I looked for a crystal among 15 crystals of space group Pmm2 whose mean nearest-neighbour distance is 2.91 Å, allowing 0.03 Å either way, using rVV10 in the unnamed code on one candidate at a time.

The candidates and their mean atomic masses, which are already known:

```
candidate      mean atomic mass (u)
CdSn5Se6                      98.32
GaB3As2N2                     35.00
PtMo3Te8                     125.31
HfTaCN                        96.36
TiAl2GaSb2As2                 70.61
TiTaMo2S8                     56.43
GaNiS2Br2                     58.72
SrPbPI                       113.17
ReMo3Se8                      92.15
SrPbAsI                      124.16
TiGaS2Br2                     56.92
ReMo3S8                       60.88
AlGaB2Sb4                     75.67
MnFePBr                       55.42
Ca2NbBiO6                     47.80
```

The choice is guided by earlier results for crystals of space group Pmm2, where a higher mean atomic mass has mostly come with a larger mean nearest-neighbour distance.

1. My first calculation is for TiAl2GaSb2As2. The result is 2.60 Å.
2. To bring the value up I go to a higher mean atomic mass: CdSn5Se6 at 98.32 u gives 2.92 Å.

The result is close enough to 2.91 Å, which makes this the crystal I was after.